Which of 12 crystals of space group Pmmn has a density of 7.906 g/cm³, within 0.200 g/cm³? We calculated the density one candidate at a time with PBE in Quantum ESPRESSO. The mean atomic mass, already known for every candidate, is listed below.

| candidate | mean atomic mass (u) |
|---|---|
| ZnCu2O3 | 40 |
| Sc4GaInN6 | 37 |
| Ag3Sn | 111 |
| ZrTaSi2 | 82 |
| AlCu3 | 54 |
| NbNi3 | 67 |
| TiNb | 70 |
| ZrHfN2 | 74 |
| Ni3Si2Ge | 51 |
| ZrHfO4 | 56 |
| CaMgF4 | 23 |
| ZrTa2C3 | 82 |

Among crystals of space group Pmmn, a higher mean atomic mass has mostly gone with a higher density in earlier results, and this guides which candidate to try.

Starting with AlCu3, we obtain 7.244 g/cm³. Too low, so a higher mean atomic mass was needed next. ZrHfO4, with a mean atomic mass of 56 u, yields 8.074 g/cm³. ZrHfO4 meets the target with 8.074 g/cm³, after two runs in total.